On the strain along [001] under uniaxial stress required for a chosen mean nearest-neighbour distance in SiGeO4 (P-42_1m)

At which strain along [001] under uniaxial stress does the mean nearest-neighbour distance of SiGeO4 (P-42_1m) reach 1.791 Å, within 0.001 Å? Calculations with PET-MAD-S 1.6 in UPET are used to find out. Runs can be performed at 0, +0.5, +1 and +1.5 % and at no other settings.

A first calculation at 0 % yields 1.786 Å.

The value so far is too low. Since stretching a crystal usually moves its atoms apart, the next setting is +1 %. It gives 1.795 Å.

A linear estimate from the last two results puts the target near +0.56 %. The closest setting available, +0.5 %, gives 1.791 Å.

This is within the tolerance, and the search ends.

All runs are collected in the following table, in chronological order.

```
strain (%),mean nearest-neighbour distance (Å)
0,1.786
1,1.795
0.5,1.791
```